## Finding the biaxial strain in the (10-10) plane that gives Ga2InCuO4 (P-6m2) the density we want

For Ga2InCuO4 (P-6m2), we look for the biaxial strain in the (10-10) plane that brings the density to 6.435 g/cm³, within 0.010 g/cm³. Each run uses MACE-MPA-0+D3(BJ) in MACE 0.3.16. The runs are limited to -1.6, -0.8, 0, +0.8 and +1.6 %, and nothing in between.

Running first at -1.6 %, we get 6.667 g/cm³. Right now we are too high. Here the physics helps: stretching a crystal usually lowers its density. That points us to -0.8 %, which gives 6.600 g/cm³. A straight line through our last two results says about +1.17 %. We pick +0.8 %, the setting nearest to it, and get 6.461 g/cm³. The value moves toward the target without reaching it. We step further to +1.6 % and get 6.391 g/cm³. No setting does the job. The neighbours +0.8 % and +1.6 % bracket 6.435 g/cm³, but both miss the tolerance. Of the two, +0.8 % gets nearest, with 6.461 g/cm³. Interpolating linearly between them, we would hit 6.435 g/cm³ at about +1.10 %.

Here are all the runs we just went through, in the order we made them.

```
strain (%)	density (g/cm³)
-1.6	6.667
-0.8	6.600
0.8	6.461
1.6	6.391
```